Calculations with PBEsol in VASP 6.6.1 are made for one candidate at a time to find which of 8 crystals that contain gallium has an effective hole mass of 0.183 mₑ to within 0.008 mₑ. The crystal structures were relaxed with LDA beforehand. Starting point: band gap per candidate, from earlier calculations.

```
candidate     structure  band gap (eV)
YSc2Ga2N5          Imm2          0.738
Al4GaIn3As8        Amm2          0.898
AlGaAg2Te4          I-4          0.770
AlGa4In3As8          Pm          0.314
Al2GaP3            P3m1          1.381
Ga4AsP3            Amm2          1.196
AlGaInAs3          P3m1          0.307
Al3Ga2In3As8         Pm          0.702
```

In earlier results for crystals that contain gallium, band gaps and effective hole masses mostly moved in the same direction: a larger band gap, a larger effective hole mass. This trend guides the selection here.

The search begins with Al2GaP3, for which the result is 0.292 mₑ. The result is too high. Al4GaIn3As8, with a smaller band gap (0.898 eV), follows and gives 0.142 mₑ. The result is too low. Ga4AsP3, with a larger band gap (1.196 eV), follows and gives 0.185 mₑ. The value agrees with 0.183 mₑ within tolerance, which identifies this crystal as the one being searched for.